Calculations with AM05 in VASP 6.6.1 are performed on one candidate at a time to find which of 8 crystals that contain phosphorus has a bulk modulus of 81 GPa, within 5 GPa. The following table lists the candidates together with their volume per atom, taken from earlier calculations.

| candidate | volume per atom (Å³) |
|---|---|
| TiP (rock salt) | 14.9 |
| GaP (rock salt) | 16.4 |
| HfPN3 (Amm2) | 14.2 |
| Al2PN (P3m1) | 14.9 |
| In3Sb2P (Imm2) | 31.5 |
| In4Sb3P (P-43m) | 32.4 |
| La2Be3P4 (P-6m2) | 21.7 |
| B3PN2 (I-4m2) | 7.6 |

The choice of candidates was guided by earlier results for crystals that contain phosphorus, according to which those with a larger volume per atom mostly show a lower bulk modulus.

The search is begun with In3Sb2P, giving 47 GPa. This result is too low, so a crystal with a smaller volume per atom is taken next: La2Be3P4, with a volume per atom of 21.7 Å³. It gives 68 GPa. To raise the result, a crystal with a smaller volume per atom is selected: GaP (rock salt) (16.4 Å³). Its calculation yields 100 GPa. After three runs, the search was concluded without a match. A volume per atom between 16.4 Å³ and 21.7 Å³ is indicated for the sought crystal by the guiding rule and the data collected, but no untried candidate lies within that range. The nearest result was that of La2Be3P4, 68 GPa.